### Finding the pressure that gives Nb2S5 (I4/mmm) a chosen density

At which pressure does the density of Nb2S5 (I4/mmm) reach 2.7 g/cm³, within 0.1 g/cm³? Calculations with PET-OMAD-S in UPET answer this. The available settings are 0, 2, 4 and 6 GPa, and no others can be run.

The first run, at 6 GPa, gives 3.3 g/cm³.

The current result is too high, and pressure raises the density. The search therefore continues with 4 GPa, which gives 2.7 g/cm³.

The target is met at 4 GPa, where the value is 2.7 g/cm³. The search needed two runs.